Task: among 12 crystals that contain germanium, find one with a minimum direct gap of 5.0 eV (tolerance 0.2 eV). Method: GLLB-SC, in GPAW, one candidate per run. Before these calculations, the structures had been relaxed with PBE.

Already available for all candidates is the mean atomic mass:

```
candidate           structure  mean atomic mass (u)
ZrTi2GeO8                  P2                  32.3
HfGeTe4                Cmc2_1                 126.9
SiGe5                    Imm2                  65.2
GeSnTe2                   R3m                 111.6
ZrHf2GeO8                  Cm                  54.1
In2Ge2O7                 C2/m                  44.3
GeO2                      R32                  34.9
SiGe                     R-3m                  50.4
GeSnO3       cubic perovskite                  47.9
Ge2Sn2Te3Se                Cm                 105.6
GeSn2N4                    Pm                  52.3
HfSi2GeO8                Pmmm                  36.3
```

Earlier results for crystals that contain germanium show that those with a higher mean atomic mass mostly have a smaller minimum direct gap. This guides the choice among the candidates.

1. First candidate: SiGe5, with a minimum direct gap of 0.4 eV.
2. Too low. Next candidate, lower in mean atomic mass: ZrTi2GeO8 (32.3 u), with 4.9 eV.

ZrTi2GeO8 meets the target with 4.9 eV, after two runs.